Which of 13 crystals of space group P-3m1 has a formation energy of −0.662 eV/atom, within 0.090 eV/atom? We calculate the formation energy for one candidate at a time, with PBE in VASP.

For each candidate, earlier calculations provide the mean nearest-neighbour distance. We list these values below.

```json
[
  {"candidate": "HfSn2O6", "mean nearest-neighbour distance (Å)": 2.196},
  {"candidate": "Zr2InS3", "mean nearest-neighbour distance (Å)": 2.727},
  {"candidate": "Fe3Co2Ni", "mean nearest-neighbour distance (Å)": 2.454},
  {"candidate": "Ba2Li2Mg2O5", "mean nearest-neighbour distance (Å)": 2.280},
  {"candidate": "ZrHfRuN3", "mean nearest-neighbour distance (Å)": 2.200},
  {"candidate": "Sc3CuRu2", "mean nearest-neighbour distance (Å)": 2.777},
  {"candidate": "Zr2NbO6", "mean nearest-neighbour distance (Å)": 2.183},
  {"candidate": "Nb8CN7", "mean nearest-neighbour distance (Å)": 2.209},
  {"candidate": "In2CuAu", "mean nearest-neighbour distance (Å)": 2.707},
  {"candidate": "Si3Sn", "mean nearest-neighbour distance (Å)": 2.434},
  {"candidate": "KAuBr2", "mean nearest-neighbour distance (Å)": 3.039},
  {"candidate": "CdSnPb4Te6", "mean nearest-neighbour distance (Å)": 3.210},
  {"candidate": "Al3Ag2", "mean nearest-neighbour distance (Å)": 2.615}
]
```

For crystals of space group P-3m1, earlier results link the two properties: when the mean nearest-neighbour distance is larger, the formation energy is mostly higher. We choose candidates with this in mind.

Candidate one is Si3Sn. The calculation gives 0.157 eV/atom.

Above the target. Next comes Zr2NbO6, with a smaller mean nearest-neighbour distance of 2.183 Å. It gives −3.016 eV/atom.

Too low. Ba2Li2Mg2O5 has a larger mean nearest-neighbour distance, 2.280 Å. Its result is −2.133 eV/atom.

The search ends here without a match. The results so far and the search rule place the wanted mean nearest-neighbour distance between 2.280 Å and 2.434 Å. No untried candidate falls in that range. The closest result is that of Si3Sn, with 0.157 eV/atom.